To find the share of Si replaced by Ga that gives HfTiSi4 (Amm2) a lattice parameter b of 3.61 Å within 0.01 Å, I ran a series of PBEsol calculations with VASP 6.6.1. Only a fixed set of settings could be run, namely 0, 5, 12.5 and 25 %.

My first calculation was made at 0 % and gave 3.58 Å. Since the first result, taken at the outermost setting, was too low, only one direction was left to explore. The next run used 5 % and returned 3.59 Å. According to a linear estimate, the target lies at about 15.0 %. The run at 12.5 %, as close to this as the settings allow, gave 3.61 Å. The result meets the target of 3.61 Å within the tolerance, which ended the search after three runs.